### Finding the thickness of a film with (11-20) faces at which ScZn2Te3H (P-6m2) reaches a target electron affinity

I search for the thickness of a film with (11-20) faces that brings the electron affinity of ScZn2Te3H (P-6m2) to 4.366 eV ± 0.020 eV, calculating with AM05 in SIESTA 5.4.2. I used structures that had already been relaxed with PBEsol. The settings I can compute are limited to 3.9, 5.8, 7.8 and 9.7 Å.

My first run is at 9.7 Å. It gives 4.079 eV. My first run used the setting at one end of the range, and its result came out too low. That leaves only settings on one side, so I ran 5.8 Å next, which gives 4.366 eV. It matches the target of 4.366 eV within the tolerance. Search complete.